## Selecting by band gap among crystals that contain gallium

My question here is which of 16 crystals that contain gallium reaches a band gap of 2.6 eV, with a tolerance of 0.1 eV. I answered it by calculating candidates one after another with PBE in ABINIT 10.8.3.

To guide the search, I use the mean atomic mass, which is known for all candidates and given below.

```
candidate	mean atomic mass (u)
Sc2AlGaO6 (Cm)	28
GaBSbN3 (P3m1)	41
GaInAs2 (P-4m2)	84
Al5GaN6 (P31m)	24
ScGaO3 (I4/mcm)	33
YGaH2O4 (Pm)	28
CaGaGeH (P3m1)	46
Y2AlGaN4 (Pmm2)	41
ZrGa3 (I4/mmm)	75
Al4GaBN6 (Cm)	23
AlGa4InN6 (P3m1)	42
Y3GaIn2N6 (P4mm)	54
GaIn3Br3 (Pm-3m)	93
Ga3P2N (P3m1)	48
Al3Ga2Sb3As2 (Cm)	74
Sc3AlGa2N6 (P3m1)	32
```

In earlier results for crystals that contain gallium, the mean atomic mass and the band gap have mostly moved in opposite directions, a higher mean atomic mass going with a smaller band gap. I follow this trend in picking the next candidate.

The first candidate is CaGaGeH, with a band gap of 0.5 eV. As the value is too low, I went on to Al4GaBN6, whose mean atomic mass of 23 u is lower. The calculation gives 3.7 eV. A straight line through the last two results puts the target at a mean atomic mass of about 31 u. Of the remaining candidates, Sc3AlGa2N6 comes nearest, at 32 u, and it gives 2.6 eV. I stop here, since this crystal meets the target of 2.6 eV.